Here the goal is a volume per atom of 30.003 Å³ for AlGa2Sb3 (Imm2), within 0.030 Å³, and the setting to vary is strain along [100] under uniaxial stress. All runs use MACE-MPA-0 in MACE 0.3.16. The available runs are at 0, +1, +2 and +3 %, and computing at any other setting was not possible.

The first run, at 0 %, gives 29.815 Å³. Here the physics helps: stretching a crystal usually gives it more volume. With the current value too low, the search moves to +1 %, giving 29.949 Å³. Since the change was in the right direction but too small, +2 % comes next, with 30.078 Å³. Neither +1 % nor +2 % gets within tolerance, although 30.003 Å³ lies between their results and no setting sits between them. Best of the two is +1 % with 29.949 Å³. Linear interpolation suggests the target corresponds to about +1.4 %.